# Finding a crystal with a set volume per atom among crystals of space group Fddd

Here the question was which of 8 crystals of space group Fddd reaches a volume per atom of 22.78 Å³, to within 0.40 Å³. The candidates were done one after another with MACE-MPA-0 in MACE 0.3.16.

The table below gives the mean atomic mass of each candidate, which was known in advance.

| candidate | mean atomic mass (u) |
|---|---|
| ScHO | 20.7 |
| NbSn2 | 110.1 |
| LaHO | 52.0 |
| YHO | 35.3 |
| InHO | 43.9 |
| CaMn2O4 | 30.6 |
| LiAuTe | 110.5 |
| TaSi2 | 79.0 |

Earlier results for crystals of space group Fddd show that those with a higher mean atomic mass mostly have a larger volume per atom. That gives a sensible way to choose which candidate to try.

The first candidate is LaHO, and its volume per atom comes out at 17.20 Å³.

The result is below the target. I therefore moved to a crystal with a higher mean atomic mass, namely TaSi2 (79.0 u), which gives 14.52 Å³.

Against expectation, the result for TaSi2 is further from the target. The mean atomic mass is evidently not the whole story, so the search continues. Since the value falls short, the next candidate is LiAuTe, whose mean atomic mass of 110.5 u is higher. The result is 26.80 Å³.

Drawing a straight line through the last two points, the target should lie near a mean atomic mass of 100.2 u. The closest remaining candidate is NbSn2 at 110.1 u, which gives 22.79 Å³.

At 22.79 Å³, the result for NbSn2 is within the tolerance, and the search stops after four runs.